# The lattice parameter c of CsLuTi2O6 (Amm2) as a function of pressure: search for the target value

For CsLuTi2O6 (Amm2), the pressure giving a lattice parameter c of 6.05 Å within 0.02 Å is located with SevenNet-l3i5 calculations in SevenNet. Results can be obtained at 0, 1.5, 3, 4.5 and 6 GPa and at no intermediate or additional settings.

The first run, at 1.5 GPa, gives 5.90 Å.

It is known that pressure usually shortens the lattice parameters. With the current value too low, 0 GPa was therefore chosen next, and 6.05 Å was obtained.

With this, 6.05 Å is matched within the tolerance after two runs, and the search is closed.